**Which of the crystals of space group I-4m2 has the formation energy we want?**

We search 12 crystals of space group I-4m2 for one with a formation energy of -0.20 eV/atom, allowing 0.02 eV/atom either way. Each candidate is calculated on its own, with PBEsol in VASP. Here is the mean nearest-neighbour distance for each candidate, as found in earlier calculations:

```
candidate   mean nearest-neighbour distance (Å)
SrMnNiAs2                                  2.55
LuNbSi2O8                                  1.71
In3AsP2                                    2.57
In2GeTe2S2                                 2.66
SiGe4                                      2.43
AlIn2N3                                    2.04
In5Sb2P3                                   2.62
Al3Ga2As4P                                 2.43
Zn3TeSe2                                   2.48
LiTa2BiN4                                  2.19
AlIn2SbN2                                  2.21
GaPbBiTe4                                  2.91
```

To choose well, we use what earlier results show for crystals of space group I-4m2, namely that a larger mean nearest-neighbour distance mostly comes with a higher formation energy.

The first candidate is In5Sb2P3, which gives -0.10 eV/atom.

The value is above the target. We move to a smaller mean nearest-neighbour distance and pick In3AsP2, with 2.57 Å, which gives -0.19 eV/atom.

This crystal matches the target of -0.20 eV/atom, so we are done after two runs.